Problem: determine the biaxial strain in the (0001) plane that gives ZrTaCN (P3m1) a mean nearest-neighbour distance of 2.2382 Å ± 0.0008 Å. Method: PBE, as run in VASP 6.6.1. For this question, the available settings are -1.5, -1, -0.5 and 0 % only.

We begin at 0 %, which yields 2.2432 Å.

Result so far: too high. Physical basis for the next step: stretching a crystal usually moves its atoms apart. Next setting: -0.5 %, giving 2.2379 Å.

This is within the tolerance, so the search ends.